Target: a density of 5.914 g/cm³ for AlInO3 (R3c), within 0.020 g/cm³, to be reached by adjusting the biaxial strain in the (0001) plane. Runs use PET-OMat-S in UPET 0.3.1. Runs are possible only at -2, -1, 0, +1 and +2 %.

Starting at +2 %: 5.824 g/cm³. Stretching a crystal usually lowers its density. With the current value too low, that points to 0 %, which gives 5.978 g/cm³. A linear estimate from the last two runs points to about +0.8 %. The closest available setting, +1 %, gives 5.903 g/cm³. Close enough to 5.914 g/cm³, and the search stops here.